The aim here is to find the share of Pb replaced by Sn at which MgPbSeS (R3m) has a band gap of 0.83 eV, to within 0.02 eV. The runs were done with PBE in VASP. Calculations are available only at the following settings: 0, 33.3, 66.7 and 100 %.

The first run, at 66.7 %, gives 0.58 eV. The result lies below the target. To learn which way to move, a second run was made at 0 %, and it gives 0.84 eV. The search is finished: the result lies within the tolerance, reached in two runs.